Share of Si replaced by Ti as a control on the lattice parameter c of SiO2 (rutile)

We want the lattice parameter c of SiO2 (rutile) at 2.97 Å, within 0.01 Å. Calculations with SevenNet-0 in SevenNet tell us which share of Si replaced by Ti achieves this. The answer has to come from a fixed set of settings, because runs are possible only at 0, 25, 50, 75 and 100 %.

Our first setting is 50 %. It gives 2.88 Å. The result is below the target. To find the direction, we run at 75 % as well, and obtain 2.91 Å. The value approaches the target but does not reach it. At 100 %, further along, we get 2.97 Å. This hits the target. The answer is 100 %, with 2.97 Å.